Calculations with PET-OMat-S in UPET are made, candidate by candidate, to find which of 15 crystals of two elements reaches a density of 2.2 g/cm³ within 0.4 g/cm³. For every candidate, the mean atomic mass is available in advance, as listed here.

```
candidate         mean atomic mass (u)
InGe (I-4m2)                     93.72
InNi (P6/mmm)                    86.76
SiO2 (P6_3/mmc)                  20.03
WO3 (P6/mmm)                     57.96
CaC2 (I4/mmm)                    21.37
Ti2O3 (Pnma)                     28.75
OsMo3 (Pm-3n)                   119.52
BaLi (CsCl type)                 72.14
NbTe (NiAs type)                110.25
CoNi2 (P-3m1)                    58.77
TaNi3 (Pmmn)                     89.26
RuSn2 (I4/mcm)                  112.83
YNi5 (P6/mmm)                    63.73
Ca2Pb (Pnma)                     95.79
TaW3 (P4/mmm)                   183.12
```

For crystals of two elements, earlier results indicate that the density is mostly higher where the mean atomic mass is higher. Candidates are chosen accordingly. The density of CoNi2, taken first, comes out as 9.1 g/cm³. A lower mean atomic mass is sought because the last value is too high. The candidate SiO2 (20.03 u) is taken and gives 1.9 g/cm³. This is the crystal that was looked for. The search is concluded after two runs.